### The biaxial strain in the (001) plane at which Y2O3 (Ia-3) attains a given mean nearest-neighbour distance

The question is at which biaxial strain in the (001) plane the mean nearest-neighbour distance of Y2O3 (Ia-3) reaches 2.2128 Å, within 0.0010 Å. Calculations with PBEsol in Quantum ESPRESSO 7.5 answer it. Runs could be performed at -3, -2, -1 and 0 % and at no other settings.

The search starts at 0 %, which gives 2.2413 Å. The value so far is too high. Since stretching a crystal usually moves its atoms apart, the next setting is -2 %, which gives 2.2223 Å. A straight line through the last two runs reaches the target at about -3.0 %. The nearest available setting, -3 %, gives 2.2130 Å. This falls within the tolerance, which concludes the search.